Si2GeO6 (C222) and its density: a scan of biaxial strain in the (100) plane

The density of Si2GeO6 (C222) is calculated at several values of biaxial strain in the (100) plane with PBE in CP2K, until it reaches 2.88 g/cm³ to within 0.01 g/cm³. Runs can be carried out at -3, -1.5, 0, +1.5 and +3 %, and nowhere in between.

At 0 %, the first calculation gives 2.79 g/cm³. At this stage the result is too low. It is known that stretching a crystal usually lowers its density, so the search moved to -3 %, which gave 2.88 g/cm³. As this is within the tolerance around the target, the search ends.